Finding the biaxial strain in the (100) plane for a set volume per atom in ZrHf3O8 (P-4m2)

At which biaxial strain in the (100) plane does the volume per atom of ZrHf3O8 (P-4m2) come to 11.45 Å³, within 0.03 Å³? Calculations with PET-MAD-S 1.6 in UPET answer this. Runs are possible at -2, -1, 0, +1 and +2 % only.

The initial setting is 0 %, and the result is 11.15 Å³. The current value is too low. It is known that stretching a crystal usually gives it more volume. This points the search to +1 %, and the run there gives 11.30 Å³.

A straight line through the last two runs reaches the target at about +2.0 %. The nearest available setting is +2 %, and it gives 11.44 Å³. This meets the target of 11.45 Å³ within the tolerance, so no further run follows.